# Locating a required minimum direct gap among crystals of space group P6_3mc

The question is which of 13 crystals of space group P6_3mc has a minimum direct gap of 1.7 eV, within 0.1 eV. The minimum direct gap is calculated for one candidate at a time with G0W0@PBE in VASP. The geometries were not optimized with the present method. They had been relaxed with PBEsol in advance. Values of mean atomic mass, already available for each candidate, are as follows.

```
candidate	mean atomic mass (u)
GeC	42.3
TiSiC2	25.0
HfSiC2	57.6
MgHgS2	72.3
SiSnC2	42.7
ZrSiC2	35.8
LiCoO2	24.5
KMgAs	46.1
CuCSN	30.4
SiPbC2	64.8
AlGaCO	31.2
KSnAs	77.6
ZnHgS2	82.5
```

The choice of the next candidate is guided by earlier results for crystals of space group P6_3mc, in which a higher mean atomic mass is mostly accompanied by a smaller minimum direct gap.

The first crystal taken up is KMgAs, and its minimum direct gap is found to be 1.0 eV. To bring the result up, a candidate with a lower mean atomic mass is needed. The next calculation is for AlGaCO, with a mean atomic mass of 31.2 u, and gives 1.7 eV. With this result inside the tolerance, the search identifies this crystal as the one sought.